### Si2SnC (R3m): share of Sn replaced by Ge required for a given mean nearest-neighbour distance

This search determined the share of Sn replaced by Ge at which the mean nearest-neighbour distance of Si2SnC (R3m) equalled 2.0880 Å within 0.0020 Å, using r2SCAN in the unnamed plane-wave code. The available settings were limited to 0, 33.3, 66.7 and 100 %, and no runs were made at other values.

A first calculation at 100 % yielded 2.0455 Å. At the outermost setting, the first run had returned a value below the target. The search continued on the one remaining side with 33.3 %, which gave 2.0709 Å. The direction was right but the step too short, and a run further on, at 0 %, followed, giving 2.0870 Å. The target of 2.0880 Å was thereby met within the tolerance, and the search ended after three runs.

All runs were recorded in the table below, in the order in which they were carried out.

| share replaced (%) | mean nearest-neighbour distance (Å) |
|---|---|
| 100 | 2.0455 |
| 33.3 | 2.0709 |
| 0 | 2.0870 |